## Searching point defects in crystals that contain mercury for a given change in volume per atom

The aim is to find, among 13 point defects in crystals that contain mercury, a crystal whose change in volume per atom is 1.0 %, to within 0.2 %. Candidates are calculated one after the other using r2SCAN in GPAW. Earlier calculations already give the distance to the site's neighbours for every candidate, as listed here.

| candidate | crystal structure | defect | mean distance to neighbours (Å) |
|---|---|---|---|
| Mg3HgSe2S2 | P3m1 | 25% As | 2.624 |
| HgS | zinc blende | 12.5% Cl | 2.874 |
| MgHgSe2 | P3m1 | 25% Sb | 2.815 |
| ZnCdHgS3 | P3m1 | 25% Ag | 2.462 |
| Hg4Pt | Im-3m | 25% Mg | 2.632 |
| HgCdSe2 | Pmn2_1 | 25% Bi | 2.918 |
| Zn5HgTeS5 | P3m1 | Cd-doped, cell of 36 atoms | 2.532 |
| Cd3Hg3SeS5 | P3m1 | 20% Bi | 2.917 |
| Hg3Te2S | P3m1 | Cd-doped, cell of 24 atoms | 2.801 |
| Zn4Hg2TeSe5 | P3m1 | 25% Tl | 2.902 |
| CsHgSb | P6_3/mmc | 25% Sn | 2.829 |
| ZnHg2Te3 | Imm2 | 16.7% Bi | 2.764 |
| ZnCdHgTe3 | P3m1 | Al-doped, cell of 24 atoms | 2.664 |

As a guide, earlier results show that point defects in crystals that contain mercury with a larger distance to the site's neighbours mostly have a larger change in volume per atom.

1. First up is Al-doped ZnCdHgTe3, with a result of -0.2 %.
2. Since the result is below the target, a crystal with a larger distance to the site's neighbours comes next. ZnHg2Te3 with 16.7% Bi, at 2.764 Å, gives 0.9 %.

This is the crystal that was being looked for, so the search ends here.